Which of 10 crystals of space group P2/m has a lattice parameter b of 2.868 Å, within 0.050 Å? To find out, the lattice parameter b was calculated for one candidate after another with SevenNet-l3i5+D3(BJ) in SevenNet. Below is a table of the candidates with their mean atomic mass, which is already known.

```
candidate	mean atomic mass (u)
Sc5GaN6	31.55
Si3GeO8	23.74
AlInCu2O4	41.61
Si2GeSnO8	31.29
AgSbH4O4	29.77
Sc5AlN6	27.98
Nb2O5	37.97
Bi4Se3S3	116.90
RbY2AgF8	43.59
Sc5InN6	35.30
```

Previous results indicate that, for crystals of space group P2/m, those with a higher mean atomic mass tend to have a larger lattice parameter b as well. I used this to select the candidates.

1. The search started with Si3GeO8, giving a lattice parameter b of 2.737 Å.
2. The value is below the target, so the next candidate has a higher mean atomic mass. This is Si2GeSnO8 (31.29 u), which gives 2.868 Å.

This lies close enough to the target of 2.868 Å, so the search ended with this crystal after two runs.